## Finding the pressure at which MgZnO2 (Cm) reaches a chosen band gap

Calculations with HSE06@PBE in GPAW are used to find out which pressure brings the band gap of MgZnO2 (Cm) to 3.848 eV, to within 0.009 eV. Before these calculations, the crystal structures were relaxed with r2SCAN, which is another method. Calculations can only be carried out at the following settings: 0, 2, 4 and 6 GPa.

The search starts at 2 GPa, where the result is 3.781 eV. This is lower than the target. To see which direction helps, a second run is made at 4 GPa, with a result of 3.828 eV. This moved in the right direction, but not by enough. A run further on, at 6 GPa, gives 3.874 eV. Between 4 GPa and 6 GPa there are no further settings to try, and the target of 3.848 eV lies between their results without either being within the tolerance. The closest result is 3.828 eV, obtained with 4 GPa. A straight line between the two points crosses the target at about 4.9 GPa.